Selection of a crystal from crystals that contain yttrium by its mean nearest-neighbour distance

Among 11 crystals that contain yttrium, we look for a mean nearest-neighbour distance of 2.76 Å, within 0.05 Å, by computing one candidate at a time with r2SCAN in VASP. The candidates and their known mean atomic mass are as follows.

```
candidate                mean atomic mass (u)
YScBi2O6 (P3m1)                         64.78
YAgS2 (P3m1)                            65.22
YSc3Al2N6 (Pmm2)                        30.15
Y2GaInN4 (Pm)                           52.30
CaY (CsCl type)                         64.49
YBO3 (cubic perovskite)                 29.54
YTaSiGeO8 (I-4m2)                       41.55
YPtSb (half-Heusler)                   135.25
Y4SbAsS3 (P-6m2)                        72.05
Y3GaIn2N6 (P4mm)                        54.18
YGa3 (Cu3Au type)                       74.52
```

In earlier results for crystals that contain yttrium, crystals with a higher mean atomic mass mostly show a larger mean nearest-neighbour distance. The search relies on this trend.

1. The first candidate is YAgS2, whose mean nearest-neighbour distance comes out at 2.57 Å.
2. This is too low, so we turn to a crystal with a higher mean atomic mass: YGa3, with a mean atomic mass of 74.52 u, gives 3.00 Å.
3. From a straight line through the two most recent results, the target corresponds to a mean atomic mass of about 69.33 u. The closest remaining crystal is Y4SbAsS3 (72.05 u), with a result of 2.79 Å.

The value matches the target of 2.76 Å within the tolerance, so this crystal ends the search after three runs.